Fermi velocity of TiTaRu2 (P4/mmm) as a function of strain along [001] under uniaxial stress

This search determines the strain along [001] under uniaxial stress that gives TiTaRu2 (P4/mmm) a Fermi velocity of 3.28 ×10⁵ m/s within 0.02 ×10⁵ m/s. Each run is a PBE calculation in GPAW 26.7.0. Results can be obtained for -1, 0, +1 and +2 %, and for no setting in between or beyond.

The search begins at 0 %, which gives 2.99 ×10⁵ m/s. The result lies below the target. With only one run the trend is unknown, so -1 % is tried next and gives 2.89 ×10⁵ m/s. From a straight line through the two latest points, the target lies at about +2.9 %. At +2 %, the nearest setting, the result is 3.29 ×10⁵ m/s. This run is within the tolerance. No further settings are tried.

Runs described in this section are collected below in the order they were carried out.

<table>
<tr><th>strain (%)</th><th>mean Fermi velocity (×10⁵ m/s)</th></tr>
<tr><td>0</td><td>2.99</td></tr>
<tr><td>-1</td><td>2.89</td></tr>
<tr><td>2</td><td>3.29</td></tr>
</table>